Target: a lattice parameter a of 5.3103 Å for HfTi2NbN4 (P2/m), within 0.0040 Å. Variable: pressure. Method: MACE-MPA-0 in MACE 0.3.16. Runs can be made only at 0, 4, 8, 12 and 16 GPa. Settings in between cannot be run.

The first run is at 8 GPa. It gives 5.2962 Å. Because pressure usually shortens the lattice parameters and the current value is too low, the next setting to try is 4 GPa. This yields 5.3185 Å. The target of 5.3103 Å sits between two neighbouring settings, 4 GPa and 8 GPa. Neither result is within the tolerance. The best available choice is 4 GPa, which gives 5.3185 Å. A linear estimate places the target at about 5.5 GPa.